### Finding the pressure that gives VPt (Pmma) a set mean nearest-neighbour distance

At which pressure does the mean nearest-neighbour distance of VPt (Pmma) come to 2.6248 Å, within 0.0030 Å? We find out with PET-OMAD-S in UPET 0.3.1. We can run the calculation only at 0, 2.5, 5 and 10 GPa.

The first run, at 0 GPa, gives 2.6497 Å. Physics points the way here: pressure usually brings the atoms closer together. With the value too high, we pick 5 GPa. The result is 2.6338 Å. A straight line through the last two runs reaches the target at about 7.8 GPa. The nearest available setting is 10 GPa. It gives 2.6192 Å. Two neighbouring settings, 5 GPa and 10 GPa, enclose the target of 2.6248 Å. Still, both results miss the tolerance, and no setting lies between them. We take 10 GPa as the closest, at 2.6192 Å. The straight-line estimate for the target is about 8.1 GPa.